The question is which biaxial strain in the (001) plane brings the volume per atom of Ta2Si3C5 (I-4m2) to 11.860 Å³, within 0.010 Å³. Each run uses PBEsol in VASP. Runs can be made at -0.8, 0, +0.8 and +1.6 % and at no other settings.

Starting at −0.8 % gives 11.754 Å³. It is known that stretching a crystal usually gives it more volume. With the current value too low, the next setting is +0.8 %, giving 11.954 Å³. A linear estimate from the last two runs puts the target near +0.05 %. The closest setting, 0 %, yields 11.857 Å³. The result lies within tolerance, and the search is complete after three runs.